**Reaching a chosen ionisation energy in SiC (zinc blende) by adjusting the thickness of a hydrogen-capped film with (110) faces**

We determine the thickness of a hydrogen-capped film with (110) faces at which the ionisation energy of SiC (zinc blende) reaches 5.12 eV within 0.01 eV, using PBE+D3 calculations in VASP. All structures had previously been relaxed at the PBE level. We considered exclusively the values 6.2, 7.7, 9.3 and 10.8 Å.

Initially, at 6.2 Å, the value is 5.16 eV. Here the first setting, taken from one end of the range, gave too high a result. Consequently, the search moves to 9.3 Å, which gives 5.09 eV. The target lies between the results at 6.2 Å and 9.3 Å, so 7.7 Å is tried next. It gives 5.12 eV. This lies within the tolerance of the target, so the search ends after three runs.

All runs described above are listed below in the order in which they were performed.

| thickness (Å) | ionisation energy (eV) |
|---|---|
| 6.2 | 5.16 |
| 9.3 | 5.09 |
| 7.7 | 5.12 |